Electron affinity among films that contain tellurium

Problem: which of 11 films that contain tellurium has an electron affinity of 4.914 eV, to within 0.050 eV? We calculate the electron affinity with PBE in GPAW 26.7.0, one candidate at a time. The structures used here were not relaxed with the same method: they had been relaxed with PBEsol beforehand.

The band gap of every candidate is already known from previous calculations. The values are collected here:

| candidate | crystal structure | film | band gap (eV) |
|---|---|---|---|
| Ge3Sn2Te3Se2(010) | Cm | 4.2 Å | 0.61 |
| Te8Se(100) | C2 | 3.7 Å | 1.04 |
| InTe(110) | C2/m | 12.4 Å | 0.25 |
| Ge3TeSeS(11-20) | P3m1 | 9.9 Å | 0.58 |
| Te8S(100) | C2 | 3.7 Å | 1.05 |
| TeSe(100) | C2 | 22.3 Å | 0.26 |
| HgCdTe2(100) | Pmn2_1 | 9.2 Å | 1.27 |
| TeO2(010) | P2_12_12_1 | 9.9 Å | 2.82 |
| Pb3TeSe2(110) | I4/mmm | 6.2 Å | 0.95 |
| Mg2Zn2Te3S(010) | Cm | 10.6 Å | 2.11 |
| SnPbTeSe(11-20) | R3m | 6.6 Å | 0.36 |

Earlier results for films that contain tellurium show that those with a larger band gap mostly have a smaller electron affinity. We use this to decide which candidate to try next.

Our first candidate, Ge3Sn2Te3Se2(010), gives 3.663 eV.

The result is below target, so TeSe(100), with a smaller band gap of 0.26 eV, is next. It gives 4.674 eV.

As the value falls short of the target, the next candidate is chosen with a smaller band gap. This is InTe(110) (0.25 eV), which yields 4.890 eV.

This is the crystal that meets the target of 4.914 eV, so the search is complete.